From a set of 13 films that contain aluminium, a crystal with a surface energy of 1.6 J/m², within 0.1 J/m², is to be found by successive PET-OMAD-S+D3(BJ) calculations with UPET. The mean nearest-neighbour distance of each candidate, as known from earlier calculations, is listed in the following table.

| candidate | crystal structure | film | mean nearest-neighbour distance (Å) |
|---|---|---|---|
| Al4C3(11-20) | R-3m | 8.4 Å | 1.948 |
| AlB2N3(100) | Imm2 | 4.1 Å | 1.543 |
| Al2PN(11-20) | P3m1 | 3.5 Å | 1.914 |
| AlGeP(11-20) | P3m1 | 5.9 Å | 2.359 |
| AlGa2As3(010) | Imm2 | 18.1 Å | 2.422 |
| Al2GaInN4(010) | Cm | 8.1 Å | 1.887 |
| AlGaInAs3(010) | Imm2 | 10.3 Å | 2.465 |
| AlGa4Sb5(11-20) | R3m | 6.5 Å | 2.624 |
| AlN(110) | zinc blende | 7.8 Å | 1.838 |
| Al2InSb3(11-20) | P3m1 | 8.8 Å | 2.667 |
| TaAlO4(110) | C2/m | 10.9 Å | 1.842 |
| Al6SbAs3P2(10-10) | P31m | 18.1 Å | 2.392 |
| Al3SbAsP(010) | Cm | 4.1 Å | 2.380 |

In previous results for films that contain aluminium, the mean nearest-neighbour distance and the surface energy tend to move in opposite directions, so a larger mean nearest-neighbour distance is taken to indicate a lower surface energy when candidates are selected.

The search begins with AlB2N3(100), for which a surface energy of 2.6 J/m² is calculated.

As the result is too high, Al4C3(11-20) is calculated next, its mean nearest-neighbour distance of 1.948 Å being larger. It yields 2.5 J/m².

Since this result is too high, a crystal with a larger mean nearest-neighbour distance is selected next: Al3SbAsP(010), with 2.380 Å, which gives 0.9 J/m².

A smaller mean nearest-neighbour distance is sought next because the value is too low, and AlGeP(11-20), with a mean nearest-neighbour distance of 2.359 Å, gives 1.3 J/m².

The search was concluded without a match. Based on the results obtained and the selection rule applied, the sought crystal is expected to have a mean nearest-neighbour distance between 1.948 Å and 2.359 Å, but no untried candidate falls within this interval. The closest result, 1.3 J/m², was obtained for AlGeP(11-20).